### A target formation energy among crystals that contain niobium

Among 15 crystals that contain niobium, we look for one with a formation energy of -0.66 eV/atom within 0.10 eV/atom, calculating the formation energy with r2SCAN in the unnamed code for one candidate at a time. The table below lists the known mean atomic mass of every candidate.

```
candidate          mean atomic mass (u)
Nb2VNi (Ama2)                        74
NbAl2SbO8 (Cm)                       33
NbSbO4 (Cmmm)                        46
HfNb5B4 (P4/m)                       69
TaNbN (P4/nmm)                       96
NbVCS (R3m)                          47
Ta2NbSbO10 (Pmm2)                    53
LiNb2O5 (Cmmm)                       34
NbMoN2 (P-3m1)                       54
NbCo2Mo (Cmmm)                       77
Nb2N3 (P-3m1)                        46
HfNbO4 (I4_1/a)                      56
Ti2NbMoN2 (Imm2)                     52
Nb2Si3Sn2C3 (R3m)                    54
NbBi2O6 (Pbca)                       67
```

For crystals that contain niobium, earlier results link a higher mean atomic mass to a mostly higher formation energy, and the search relies on this link. Our first calculation, for Ta2NbSbO10, gives a formation energy of -2.55 eV/atom. The result is too low. A higher mean atomic mass points to Nb2VNi, with 74 u, and the calculation gives -0.06 eV/atom. A straight line through the last two results crosses the target at a mean atomic mass near 69 u. We therefore calculate HfNb5B4, whose mean atomic mass of 69 u is closest, and get -0.66 eV/atom. The value lies within the tolerance, so this is the crystal in question and no further candidates need checking.